Identification of a crystal with a given volume per atom among crystals that contain cobalt

This entry searches 10 crystals that contain cobalt for a volume per atom of 13.5 Å³, allowing a deviation of 0.3 Å³. Each candidate is calculated separately with PBE in VASP. The mean atomic mass is already known for each candidate and is listed below:

```
candidate  structure  mean atomic mass (u)
Co3Ni2Ag       P-3m1                  67.0
HoZn2CoP3       Amm2                  63.9
Co3Bi2P2        C2/m                  93.8
ErCo12B6        R-3m                  49.4
SmCo12B6        R-3m                  48.5
CoCO3           R-3c                  23.8
MgCoO2          R-3m                  28.8
YScCoNi       Pmc2_1                  62.9
TaNbCo6        P-6m2                  78.4
Co8GeP5         Cmcm                  49.9
```

For crystals that contain cobalt, previous results indicate that the volume per atom is mostly larger where the mean atomic mass is higher. The choice of the next candidate is based on this trend.

The first calculation concerns YScCoNi, and the result is 18.3 Å³.

Since the value is too high, CoCO3 is calculated next, its mean atomic mass (23.8 u) being lower. The result is 9.5 Å³.

A straight line through the preceding two results points to a mean atomic mass of about 41.6 u. The candidate nearest this value is SmCo12B6 (48.5 u), for which 10.0 Å³ is obtained.

Since the value is too low, Co8GeP5 is calculated next, its mean atomic mass (49.9 u) being higher. The result is 11.5 Å³.

The search ends without a match. From the results so far and the rule that guided the search, the wanted crystal should have a mean atomic mass between 49.9 u and 62.9 u. None of the untried candidates falls in that range. The closest result was that of Co8GeP5, at 11.5 Å³.